Which of 8 crystals with the cubic perovskite structure has a minimum direct gap of 3.573 eV, within 0.100 eV? We calculate the minimum direct gap for one candidate at a time, with PBE in Quantum ESPRESSO. The formation energy of every candidate is already known from earlier calculations. Here they are.

| candidate | formation energy (eV/atom) |
|---|---|
| CsSnI3 | -1.076 |
| CsPbF3 | -2.524 |
| NaNbO3 | -2.492 |
| PbTiO3 | -2.269 |
| KSnI3 | -0.964 |
| RbSnI3 | -1.013 |
| LaGaO3 | -2.579 |
| SrZrO3 | -3.213 |

Earlier results give a useful hint, at least for crystals with the cubic perovskite structure. The formation energies and minimum direct gaps mostly move in opposite directions. So a candidate with a higher formation energy likely has a smaller minimum direct gap.

The search begins with RbSnI3. The calculation gives 0.465 eV. The result is below the target. We turn to a crystal with a lower formation energy: SrZrO3, at -3.213 eV/atom. Its result is 3.611 eV. That is close enough to 3.573 eV. The search among the crystals ends here.